Using PET-OMat-S in UPET, we look for the biaxial strain in the (0001) plane at which SiGe3 (P3m1) reaches a density of 4.516 g/cm³, allowing a deviation of 0.009 g/cm³. We cannot choose the setting freely, because runs are possible only at -2.25, -1.5, -0.75 and 0 %.

We start at 0 % and obtain 4.458 g/cm³. As stretching a crystal usually lowers its density, and the present value is too low, the search moves towards -1.5 %. With this setting we obtain 4.572 g/cm³. The linear estimate from the last two runs is about -0.76 %. The nearest available setting is -0.75 %, and there the value is 4.515 g/cm³. Since this lies within the tolerance, no further runs are needed. In total the search took three runs.

All of the runs discussed so far are collected in the following table in the order they were carried out.

| strain (%) | density (g/cm³) |
|---|---|
| 0 | 4.458 |
| -1.5 | 4.572 |
| -0.75 | 4.515 |